This search seeks the shear strain between [001] and [110] for which the mean nearest-neighbour distance of SrBrF (P4/nmm) equals 2.7169 Å within 0.0020 Å. All runs are PBEsol calculations in VASP 6.6.1. Only the settings 0, +1.8, +3.6 and +5.4 % are available for calculation.

At 0 %, the first run yields 2.7305 Å. At the starting setting, which lies at one end of the range, the value came out too high. All remaining candidates lie on one side of this setting. Of these, +3.6 % was run next. Its result is 2.7050 Å. A straight line through the last two runs reaches the target at about +1.9 %. The nearest available setting is +1.8 %, which gives 2.7178 Å. This is within the tolerance. The search is complete.